# Target formation energy: a search among crystals that contain zinc

Search over 12 crystals that contain zinc. Target formation energy: -0.4477 eV/atom within 0.0600 eV/atom. Each candidate is a separate PBE calculation in VASP.

The following table gives the mean nearest-neighbour distance of each candidate. All values come from earlier calculations.

| candidate | structure | mean nearest-neighbour distance (Å) |
|---|---|---|
| Zn2GeSnO6 | R3 | 1.9675 |
| Mg2Zn3O5 | Cm | 1.9901 |
| RbZn2BO3F2 | R32 | 1.8024 |
| ZnIn2Se4 | I-4 | 2.5433 |
| ZnCd2Te3 | I-4m2 | 2.7801 |
| MgZn2Cd2O5 | R3m | 2.0317 |
| MgZn3O4 | Amm2 | 1.9705 |
| MgZnCd2S2O2 | Amm2 | 2.1470 |
| Zn4GaInOs2 | R-3m | 2.6433 |
| ZnGeSnO4 | Pmma | 2.0633 |
| Zn6Te5S | Cm | 2.5690 |
| Mg3Zn4CdTe8 | Pm | 2.7224 |

For crystals that contain zinc, earlier results link mean nearest-neighbour distance and formation energy. A larger mean nearest-neighbour distance mostly means a higher formation energy. The next candidate is chosen on that basis. The first candidate is RbZn2BO3F2. Its formation energy comes out as -2.1819 eV/atom. The value is too low, so the search moves to a larger mean nearest-neighbour distance. Zn6Te5S has 2.5690 Å, and its result is -0.4851 eV/atom. This is the crystal the search was for. The search ends.